Data on crystals that contain caesium: selection by band gap

Which of 12 crystals that contain caesium has a band gap of 6.97 eV, within 0.30 eV? The band gap is calculated for one candidate at a time, with PBE in Elk. The crystal structures had been relaxed with PBEsol before these calculations.

Known values of the mean atomic mass for the candidates are given in the following table.

```
candidate           structure  mean atomic mass (u)
CsScBr2Cl              P4/mmm                    75
CsAu                CsCl type                   165
CsAgClF                P4/mmm                    74
CsRbLiInCl6             F-43m                    55
CsBrF                  I4/mmm                    77
Cs3Bi                   Fm-3m                   152
CsMgF3       cubic perovskite                    43
CsCaF3       cubic perovskite                    46
Cs2HfTiBr6              P-3m1                    97
CsCdF3       cubic perovskite                    60
CsRbSnI3Br3                C2                   106
CsGeI3                    R3m                   117
```

A trend known from earlier results for crystals that contain caesium was used: a higher mean atomic mass mostly goes with a smaller band gap.

1. CsRbLiInCl6 is calculated first. A band gap of 2.98 eV is obtained.
2. The last value lies below the target. Moving to a lower mean atomic mass, CsMgF3 (43 u) is calculated, and 7.07 eV is obtained.

The target of 6.97 eV is matched within the tolerance by this crystal, and the search was closed after two runs.